### Share of Ti replaced by V required for a target density of states near the Fermi level in Ti2N (I4_1/amd)

At which share of Ti replaced by V does Ti2N (I4_1/amd) have a density of states near the Fermi level of 0.47 states/eV per atom, within 0.01 states/eV per atom? This is determined with PBEsol calculations in the unnamed plane-wave code. The available settings are limited to 0, 5, 12.5 and 25 %. No other values can be run.

The search begins at 5 %, with a result of 0.49 states/eV per atom.

The value is above target. To find the direction, the next run is at 12.5 %: 0.52 states/eV per atom.

Reversing direction to 0 % gives 0.47 states/eV per atom.

The result lies within the tolerance, and no further runs are needed.